A screen of films that contain arsenic by ionisation energy

Among 14 films that contain arsenic, one was sought with an ionisation energy of 4.95 eV, within 0.03 eV. The PBEsol+D3 calculations, run in GPAW, took one candidate at a time. Before these calculations, the crystal structures had been relaxed with PBE. Previous calculations supplied the starting point, namely the band gap of each candidate, listed here.

```
candidate	crystal structure	film	band gap (eV)
GaIn2AsP2(010)	Imm2	8.3 Å	0.919
In3Sb2As(100)	Imm2	4.6 Å	1.211
AlGa3As2P2(010)	Cm	9.9 Å	0.885
Al5Ga5Sb4As6(11-20)	–	10 Å, Sb at the surface	0.344
Al5Ga5As6P4(11-20)	–	10 Å, P at the surface	0.791
In2AsP(11-20)	R3m	10.7 Å	0.752
In3AsP2(100)	I-4m2	8.5 Å	1.061
AlIn2AsP2(11-20)	P3m1	8.3 Å	1.385
GaIn4As5(100)	Imm2	8.6 Å	0.897
Al3Ga3Sb3As2P(10-10)	P31m	12.5 Å	0.625
Ga2AsN(11-20)	R3m	3.6 Å	2.114
GaInAs2(11-20)	R3m	10.6 Å	0.696
AlGaInAs3(11-20)	P3m1	4.2 Å	1.679
GaInSbAs(11-20)	R3m	8.8 Å	0.768
```

This rule held for films that contain arsenic in earlier results: those with a larger band gap mostly had a higher ionisation energy. It shaped the order of the search. AlGaInAs3(11-20) was calculated first. Its ionisation energy came to 5.40 eV. The value was too high, pointing to a smaller band gap. The next candidate, AlGa3As2P2(010) with 0.885 eV, gave 5.17 eV. That was too high, so the next candidate had a smaller band gap: Al5Ga5Sb4As6(11-20), with 0.344 eV. It gave 4.67 eV. According to a linear estimate, the target corresponded to a band gap of about 0.647 eV. The best match left was Al3Ga3Sb3As2P(10-10), at 0.625 eV, giving 4.77 eV. The value was too low, pointing to a larger band gap. The next candidate, Al5Ga5As6P4(11-20) with 0.791 eV, gave 5.31 eV. Fitting a straight line to the two latest results gave a band gap of about 0.680 eV. The nearest remaining candidate, GaInAs2(11-20) with 0.696 eV, yielded 4.94 eV. The match was close enough to 4.95 eV, and the search among the crystals ended with this one.